Finding the biaxial strain in the (001) plane at which CdS (zinc blende) reaches a target Poisson's ratio

For CdS (zinc blende), the biaxial strain in the (001) plane is sought at which the Poisson's ratio equals 0.3703 to within 0.0010. The runs use PBEsol in Quantum ESPRESSO. Calculations can be done at -3.6, -2.4, -1.2 and 0 % and at no other setting.

A first calculation at -2.4 % yields 0.3818. The value is too high. Since a single run does not show the direction, a second one follows at -3.6 % and gives 0.3907. By a linear estimate from the last two runs, the target lies at about -0.8 %. The next run is at -1.2 %, the nearest available setting, and gives 0.3753. A straight line through the last two runs reaches the target at about -0.4 %. The nearest setting available is 0 %, which gives 0.3697. With this value the target of 0.3703 is met, and no further run is needed.